Calculations with PBEsol in VASP 6.6.1, one candidate at a time, are used to find which of 13 crystals that contain nickel has an elastic constant C12 of 109.04 GPa, allowing 5.00 GPa.

What earlier calculations tell us about the formation energy of the candidates is summarised in this table.

```
candidate         structure  formation energy (eV/atom)
NiAu2Sn              P4/mmm                      -0.024
LaNi2P2              I4/mmm                      -1.084
NiCu2Pt              I4/mmm                      -0.059
InNiSb         half-Heusler                      -0.190
ZnNi2Ge             Heusler                      -0.288
InNi2Cu              I4/mmm                      -0.099
MgGaNi2             Heusler                      -0.344
HfNi2Si2             I4/mmm                      -0.835
Ni6Cu2C               Fm-3m                      -0.005
MnFeNi                 P3m1                       0.014
KNiF3      cubic perovskite                      -2.147
NiPtRu2                P3m1                       0.034
Al3Ni2Ru              P-3m1                      -0.663
```

Earlier results for crystals that contain nickel offer a useful guide: among them, a higher formation energy mostly goes with a higher elastic constant C12. That pattern shapes the choice of which candidate to try. For NiPtRu2, the first crystal tried, the result is 214.23 GPa. Since the value is above the target, the search moves to a crystal with a lower formation energy, namely LaNi2P2 (-1.084 eV/atom), which gives 79.14 GPa. A straight line through the last two results puts the target at a formation energy of about -0.837 eV/atom. Of the crystals left, HfNi2Si2 comes closest with -0.835 eV/atom, and it gives 128.67 GPa. The search closes here with nothing found. The results so far, read together with the rule that guided each choice, place the wanted formation energy between -1.084 eV/atom and -0.835 eV/atom. No candidate left to try lies in that range, and the closest any result came was HfNi2Si2's 128.67 GPa.